AlGaSbAs (R3m): biaxial strain in the (0001) plane required for a given in-plane stress

We look for the biaxial strain in the (0001) plane at which AlGaSbAs (R3m) has an in-plane stress of 1.12 GPa, within 0.20 GPa. The runs use PBE in GPAW. Only the following settings are available for calculation: -2, -1, +1 and +2 %.

At +2 %, the first run yields 2.15 GPa. The value so far is too high. Since more stretching needs more tensile stress, the next run uses -1 %. It gives -1.21 GPa.

From the last two runs, a straight line puts the target near +1.1 %. Taking the closest setting, +1 %, gives 1.12 GPa. The result lies within the tolerance, and the search stops here, after three runs.